At what thickness of a film with (100) faces does Y3Al2 (P4_2/mnm) have a density of states near the Fermi level of 0.97 states/eV per atom, within 0.01 states/eV per atom? r2SCAN runs in VASP are used to find out. Geometries were taken from PBE relaxations done before these calculations. The available settings are 4.1, 8.2, 12.4 and 16.5 Å, and nothing in between can be run.

A first calculation at 12.4 Å returns 1.01 states/eV per atom. Too high so far. With a single point the direction is unknown, so 16.5 Å is tried next, giving 0.96 states/eV per atom. Close enough to 0.97 states/eV per atom. The search stops after two runs.